This search covers 8 crystals that contain germanium. The target is a density of 3.12 g/cm³, within 0.20 g/cm³. We run r2SCAN in the unnamed code for one candidate at a time. Below is the mean atomic mass of each candidate. These values are already known.

\begin{tabular}{lrr}
\hline
candidate & structure & mean atomic mass (u) \\
\hline
Si3Ge & Pmm2 & 39.22 \\
NiGe & Pnma & 65.66 \\
GePbSe2 & R-3m & 109.44 \\
ZnGeP2 & chalcopyrite & 49.99 \\
Mg2Ge & antifluorite & 40.41 \\
GeSb4Te7 & P-3m1 & 121.07 \\
GeSe2 & I-42d & 76.86 \\
GeBr & CsCl type & 76.27 \\
\hline
\end{tabular}

Among crystals that contain germanium, the density is mostly higher where the mean atomic mass is higher. This is known from earlier results. We choose candidates with it in mind.

1. The search begins with ZnGeP2, which gives 4.17 g/cm³.
2. The value is above the target. So the next crystal should have a lower mean atomic mass. Si3Ge has 39.22 u, and it gives 3.14 g/cm³.

This matches the target of 3.12 g/cm³. The search ends here.